This search uses PBEsol in Quantum ESPRESSO 7.5 to find the thickness of a film with (0001) faces at which Tc (hcp) reaches a mean nearest-neighbour distance of 2.569 Å within 0.004 Å. The calculations can only be run at the following settings: 4.4, 8.8, 13.2 and 17.6 Å.

A first run at 17.6 Å returns 2.599 Å. We started at the edge of the range of settings. That result was too high, which left only the settings on one side as candidates. Of these, 13.2 Å came next, with a result of 2.586 Å. We are closer but not there yet. Continuing in the same direction to 8.8 Å, we find 2.567 Å. The value is within the tolerance, which completes the search after three runs.